Which of 14 crystals that contain gallium has a volume per atom of 11.188 Å³, within 0.600 Å³? The volume per atom is calculated with PBEsol in VASP, one candidate at a time.

The mean atomic mass of the candidates, known in advance, is listed below.

| candidate | structure | mean atomic mass (u) |
|---|---|---|
| V2AlGaO8 | P-1 | 27.2 |
| Al2Ga3InN6 | Cm | 38.5 |
| GaInAsP | P-4m2 | 72.6 |
| Al3Ga2P4N | Cm | 35.8 |
| Ga3AsN2 | I-4m2 | 52.0 |
| Ga2InBiAs2 | P3m1 | 102.2 |
| ScAl2GaN4 | P3m1 | 28.1 |
| LaGa2 | I4_1/amd | 92.8 |
| Ga4In3AgS8 | P4/m | 61.7 |
| Ga4Pt | Ccce | 94.8 |
| Ga3SbAs2 | C2 | 80.1 |
| Y2Sc5GaN8 | P4/mmm | 36.5 |
| ZnGa2O4 | spinel | 38.4 |
| TiGaO3 | R3c | 33.1 |

Earlier results for crystals that contain gallium show that those with a higher mean atomic mass mostly have a larger volume per atom. This guides the choice among the candidates.

1. Starting with V2AlGaO8, the result is 9.454 Å³.
2. Since the value lies below the target, Al3Ga2P4N is chosen next for its higher mean atomic mass of 35.8 u. It yields 17.902 Å³.
3. By a linear estimate, the target lies at a mean atomic mass of about 29.0 u. The next candidate is ScAl2GaN4, nearest at 28.1 u, with a result of 11.602 Å³.

Its result meets the target of 11.188 Å³ within the tolerance, and the search among the crystals ends.